In this protocol the lattice parameter a of 8 crystals of space group P6_3mc that contain germanium is calculated one crystal after the other with PBE in the unnamed code until one of them reaches 4.1538 Å within 0.0300 Å. The following table lists the mean atomic mass of each candidate, which is already known.

| candidate | mean atomic mass (u) |
|---|---|
| SiGe | 50 |
| YAuGe | 120 |
| GeSnC2 | 54 |
| GeC | 42 |
| TaGaGe2 | 99 |
| VGaGe2 | 66 |
| NbGaGe2 | 77 |
| Si2GeC | 35 |

The choice of candidate follows a trend seen in earlier results for crystals of space group P6_3mc that contain germanium: where the mean atomic mass is higher, the lattice parameter a is mostly larger as well.

We begin with GeSnC2, and the calculation gives 3.4282 Å. Because the last result is too low, we move to TaGaGe2, whose mean atomic mass of 99 u is higher. The calculation yields 4.1459 Å. This lies within the tolerance around the target of 4.1538 Å, so this crystal is the one sought, found after two runs.